Searching among crystals with the cubic perovskite structure for a chosen effective electron mass

We look for a crystal with an effective electron mass of 0.440 mₑ, within 0.010 mₑ, among 11 crystals with the cubic perovskite structure. Each candidate is calculated separately with PBEsol, using Quantum ESPRESSO. Previous calculations supply the band gap of all candidates, as shown in the table below.

| candidate | band gap (eV) |
|---|---|
| BaZrO3 | 3.2 |
| SrZrO3 | 3.3 |
| NaCdCl3 | 1.7 |
| CaLiBr3 | 3.0 |
| KCaF3 | 6.3 |
| CaZrO3 | 3.3 |
| LiZnF3 | 3.1 |
| HfSnO3 | 1.7 |
| PbZrO3 | 2.3 |
| CsCaBr3 | 4.4 |
| SrTiO3 | 1.9 |

The search is guided by a trend seen in earlier results for crystals with the cubic perovskite structure, where a larger band gap mostly comes with a larger effective electron mass.

For HfSnO3, the first candidate, the result is 0.241 mₑ. As the result falls short of the target, we turn to a crystal with a larger band gap, namely CsCaBr3 (4.4 eV), which yields 0.326 mₑ. Since the last result is too low, KCaF3 is chosen next for its larger band gap of 6.3 eV. The calculation gives 0.557 mₑ. The search for a crystal with a target of 0.440 mₑ stops here without a result. Judging from the computed values and the guiding rule, such a crystal would need a band gap between 4.4 eV and 6.3 eV, and no candidate left to try lies in that interval. The nearest value came from CsCaBr3, which reached 0.326 mₑ.